For CdSiN2 (R3m), the aim is a volume per atom of 11.92 Å³, within 0.02 Å³. The question is what biaxial strain in the (0001) plane gets there, and LDA calculations in Quantum ESPRESSO answer it. Not every setting is open to calculation. Runs can be carried out at -1, -0.5, 0, +0.5 and +1 % only.

To begin with, a calculation at 0 % yields 11.74 Å³.

The result so far is too low, and physics points the way: stretching a crystal usually gives it more volume. Moving accordingly to +0.5 % gives 11.83 Å³.

Going by a straight line through the last two runs, the target should be near +1.00 %. The nearest setting, +1 %, produces 11.91 Å³.

That meets the target within the tolerance, so no further runs are needed.